For InBN2 (R3m), we search for the pressure that gives a mean nearest-neighbour distance of 1.697 Å within 0.001 Å. The runs use PET-OMAD-S in UPET 0.3.1. Calculations are available only at 0, 2.5, 5 and 10 GPa.

We start at 0 GPa. This gives 1.703 Å. The value so far is too high. Since pressure usually brings the atoms closer together, the next run uses 5 GPa. It gives 1.692 Å.

A straight line through the last two runs reaches the target at about 2.7 GPa. The nearest available setting is 2.5 GPa. It gives 1.697 Å. The target is reached within the tolerance. In total, three runs were made.